Biaxial strain in the (0001) plane as a control parameter for the volume per atom of Cd2TeSe (R3m)

The target is a volume per atom of 30.135 Å³ for Cd2TeSe (R3m), within 0.080 Å³. The corresponding biaxial strain in the (0001) plane is located by a sequence of PBEsol calculations in VASP. The available runs are restricted to -3.6, -2.4, -1.2 and 0 %, and no intermediate settings can be computed.

The search begins at -1.2 %, where the value is 30.733 Å³. The current value is too high. It is known that stretching a crystal usually gives it more volume. The search therefore moves to -2.4 %, which yields 30.313 Å³. The value moved towards the target but not far enough. Continuing in the same direction, the run at -3.6 % gives 29.893 Å³. Between -3.6 % and -2.4 %, two neighbouring settings, the result passes through the target value of 30.135 Å³, yet neither setting gives a result within the tolerance. -2.4 % is the closer of the two, with 30.313 Å³. By linear interpolation, the target would be reached at about -2.9 %.

The runs described above are listed below in the order in which they were performed.

| strain (%) | volume per atom (Å³) |
|---|---|
| -1.2 | 30.733 |
| -2.4 | 30.313 |
| -3.6 | 29.893 |